**Finding the pressure that gives ZrFe3Mo3Si6 (Cmm2) a chosen volume per atom**

The volume per atom of ZrFe3Mo3Si6 (Cmm2) is to reach 13.39 Å³ within 0.07 Å³. The pressure needed is found by calculations with SevenNet-0 in SevenNet 0.13.0. Runs are possible only at 0, 5, 10, 15 and 20 GPa.

At 5 GPa the value is 13.72 Å³. The result is too high, and pressure lowers the volume per atom. The search therefore continues with 15 GPa, giving 13.09 Å³.

A straight line through the last two results points to about 10.2 GPa. The nearest setting, 10 GPa, gives 13.38 Å³. The search is complete after three runs, as this result lies within tolerance.